## Tuning the uniaxial stress of Zr2NbWC4 (C2/m) by strain along [100] under uniaxial stress

The uniaxial stress of Zr2NbWC4 (C2/m) is to reach -5.8 GPa, within 1.0 GPa, by choice of the strain along [100] under uniaxial stress. Runs use PBEsol in VASP 6.6.1. Calculations can be run at -2.4, -1.2, +1.2 and +2.4 % only.

A first run at +2.4 % yields 10.4 GPa.

So far the result is too high, and because more stretching needs more tensile stress, the search moves to -1.2 %: -5.3 GPa.

The target is met at -1.2 % with -5.3 GPa, after two runs.